Which of 12 crystals that contain niobium has a volume per atom of 15.3 Å³, within 0.3 Å³? Runs with PBE in CP2K 2026.2 test one candidate at a time.

The mean atomic mass is already known for each candidate:

| candidate | structure | mean atomic mass (u) |
|---|---|---|
| TaNb | Cmmm | 136.93 |
| NbAl2 | fluorite | 48.96 |
| Nb2C | Pbcn | 65.94 |
| NbAlO4 | Pmn2_1 | 30.65 |
| NbCuO3 | R-3c | 40.89 |
| NbW3Si3Ge | Pmm2 | 100.16 |
| Ta2NbVSi4 | Pmmm | 77.26 |
| NbMo2Se4 | C2/m | 85.81 |
| La3NbO7 | Cmmm | 56.51 |
| NbCuO3 | R3c | 40.89 |
| Ta2Nb3C5 | Amm2 | 70.07 |
| Nb3WO8 | P2/m | 49.21 |

The choice uses a trend seen before in crystals that contain niobium. Crystals of this kind with a higher mean atomic mass mostly have a larger volume per atom. The first candidate, NbCuO3 (R3c), gives 11.5 Å³. The last result is too low, so the search moves to a higher mean atomic mass. Ta2NbVSi4 (77.26 u) gives 15.2 Å³. It meets the target of 15.3 Å³ within the tolerance. The search stops after two runs.